The target here is a minimum direct gap of 2.02 eV for Al3GaAs2P2 (Pm), accepted within 0.01 eV. Runs at different values of the strain along [001] under uniaxial stress are calculated with HSE06@PBE in GPAW until one meets it. Before these calculations, the structures had been relaxed with a different method, PBEsol. No run can be made at settings other than 0, +0.8, +1.6 and +2.4 %.

The starting point is 0 %, and the result there is 2.05 eV. Because the first run was made at an extreme setting and came out too high, every remaining choice lies on one side of it. The workflow therefore moves to +0.8 %, and this run returns 2.02 eV. This value matches 2.02 eV within the tolerance, which ends the search.